Adjustment of pressure to reach a set volume per atom for VPtTe4 (P2/m)

The question was at which pressure the volume per atom of VPtTe4 (P2/m) would be 23.26 Å³, with a tolerance of 0.10 Å³. It was answered by runs with PBEsol in GPAW 26.7.0. Only the settings 0, 2, 4, 6 and 8 GPa were open to calculation.

Starting at 0 GPa, the calculation returned 24.75 Å³. The value so far was too high. Since pressure lowers the volume per atom, the next run used 4 GPa, which gave 23.20 Å³. This lay within the tolerance, and no further settings were tried.